Density of TiMo (Cmmm) as a function of biaxial strain in the (001) plane

For TiMo (Cmmm), the density is to be brought to 7.52 g/cm³, within 0.01 g/cm³, by choice of biaxial strain in the (001) plane. Each run is a calculation with PET-OMat-S in UPET 0.3.1. The set of settings for which results can be obtained is limited to -1, -0.5, 0, +0.5 and +1 %.

The first run, at 0 %, gives 7.49 g/cm³. The current result is too low. It is known that stretching a crystal usually lowers its density. The search therefore moves to -0.5 %, which yields 7.52 g/cm³. The tolerance is met, so no further run is needed.